The question is which of the 10 crystals that contain aluminium reaches a density of 7.89 g/cm³ within 0.20 g/cm³. Each candidate gets its own calculation with PET-MAD-S 1.6 in UPET.

For all candidates the mean atomic mass is known in advance.

```
candidate     structure  mean atomic mass (u)
Nb6AlAs            Pm-3                    82
La2Al3Ga3Pd4     P6/mmm                    83
Al6AsP5            Pmm2                    33
AlIn3N4              Pm                    53
LiAlGeO4            I-4                    24
ZnAlGaO4            R3m                    32
AlCu2Ag            R-3m                    65
AlInSbN            Pmm2                    69
AlGa5N6            P3m1                    38
Al7Ir              Cmmm                    48
```

For crystals that contain aluminium, earlier results link mean atomic mass and density. A higher mean atomic mass usually comes with a higher density. The next candidate is chosen on this basis. First comes Al7Ir, with a density of 5.32 g/cm³. The value is too low. So the next pick is Nb6AlAs, whose mean atomic mass is higher, at 82 u. It gives 7.93 g/cm³. This crystal is the one sought. No further candidates need checking.